Matching a wanted substitution energy among indium-doped crystals

Among 11 indium-doped crystals, we look for one whose substitution energy is 5.66 eV, give or take 0.20 eV, using PBE in VASP 6.6.1 to calculate one candidate after another. From earlier calculations, the change in volume per atom of each candidate is already known:

\begin{tabular}{lrrr}
\hline
candidate & crystal structure & defect & change in volume (\%) \\
\hline
HfTaAlC & P-3m1 & In-doped, cell of 32 atoms & 1.023 \\
Ir3RuO8 & Cmmm & In-doped, cell of 24 atoms & 2.583 \\
MgAg & CsCl type & In-doped, cell of 32 atoms & 0.587 \\
SiPbC2 & P-4m2 & In-doped, cell of 32 atoms & 3.209 \\
Ga2CdO4 & spinel & In-doped, cell of 28 atoms & 2.398 \\
Na2ZnGeO4 & C2/m & In-doped, cell of 32 atoms & 4.528 \\
Zn3Si2GeN6 & P31m & In-doped, cell of 36 atoms & 2.610 \\
Si3SnO8 & C2/m & In-doped, cell of 36 atoms & 6.547 \\
LiCuPd2 & Heusler & In-doped, cell of 32 atoms & 1.232 \\
ZnTe & zinc blende & In-doped, cell of 32 atoms & 2.626 \\
SiC & I-4m2 & In-doped, −1.2\% biaxial strain in the (001) plane, cell of 32 atoms & 1.966 \\
\hline
\end{tabular}

Within indium-doped crystals, earlier results link a larger change in volume per atom to a higher substitution energy in most cases. That link steers the choice.

1. Calculated first, In-doped Zn3Si2GeN6 yields a substitution energy of 2.38 eV.
2. The result is too low. Aiming higher, we pick a candidate with a larger change in volume per atom, namely In-doped Si3SnO8 with 6.547 %, and obtain 5.54 eV.

This is the crystal the search was looking for, found after two runs.